This section describes a search among 14 crystals of space group Cmmm for one whose Fermi velocity equals 6.909 ×10⁵ m/s, within 0.100 ×10⁵ m/s. Each candidate is calculated individually with WC in FLEUR MaX-R8.1. All calculations were performed on structures that had been relaxed beforehand with PBEsol. The mean atomic mass is already known for each candidate and is listed in the following table.

| candidate | mean atomic mass (u) |
|---|---|
| TiMo | 71.91 |
| TaMo | 138.45 |
| TaW3 | 183.12 |
| TiNbSi2 | 49.24 |
| VW3 | 150.62 |
| HfTa3 | 180.33 |
| TiW | 115.85 |
| TiNbGe2 | 71.51 |
| Fe3Ni | 56.56 |
| TaMo3 | 117.20 |
| AgMo | 101.91 |
| TiNb | 70.39 |
| TiSi | 37.98 |
| MgW | 104.07 |

For crystals of space group Cmmm, previous results indicate that the Fermi velocity is mostly higher where the mean atomic mass is higher. The next candidate is chosen on this basis.

TiNbSi2 is taken as the first candidate. The calculated Fermi velocity is 4.248 ×10⁵ m/s.

Being below the target, this result points to a crystal with a higher mean atomic mass. TaMo, whose mean atomic mass is 138.45 u, gives 6.978 ×10⁵ m/s.

This crystal meets the criterion, and no further candidates need to be examined.